Screening of crystals of space group Aem2 for a target formation energy

It was to be determined which of 12 crystals of space group Aem2 has a formation energy of −0.430 eV/atom within 0.020 eV/atom. Candidates were calculated one after the other using VASP at the PBEsol level. The candidates are listed below together with their volume per atom, taken from earlier calculations.

| candidate | volume per atom (Å³) |
|---|---|
| CuAgHgSnSe4 | 25.9 |
| GaInP2 | 22.6 |
| Ga4As2PN | 18.6 |
| CdSiAs2 | 24.0 |
| CdCu2GeS4 | 19.4 |
| CdAg2SnSe2S2 | 25.7 |
| LaMgScO4 | 12.5 |
| CdCu2SnSe4 | 24.2 |
| GaCuTeS | 22.4 |
| MgIn2SnAs4 | 27.9 |
| Cu2HgSiTe4 | 27.4 |
| GaInHgSe4 | 26.5 |

Since, for crystals of space group Aem2, a larger volume per atom has mostly been accompanied by a higher formation energy in earlier results, candidates are chosen with this in view.

The first candidate was GaCuTeS, for which a formation energy of −0.336 eV/atom was obtained.

A result above the target was obtained, so CdCu2GeS4 was selected, having a smaller volume per atom of 19.4 Å³. The calculation gave −0.418 eV/atom.

This crystal is therefore the one that was sought, and the search is ended.